The question is at which number of layers the work function of NbSe2 (P6_3/mmc) reaches 5.585 eV, within 0.004 eV. Calculations with PBE+D3(BJ) in VASP 6.6.1 answer it. No settings other than 1, 2, 3 and 4 layers were accessible to the calculations.

Starting at 2 layers, the result is 5.559 eV. This is too low, and a single run does not show which way to go, so a second run is made at 3 layers. It gives 5.575 eV.

The target lies further on, and the run at 4 layers yields 5.585 eV. The search thus ends after three runs, the target of 5.585 eV being met within the tolerance.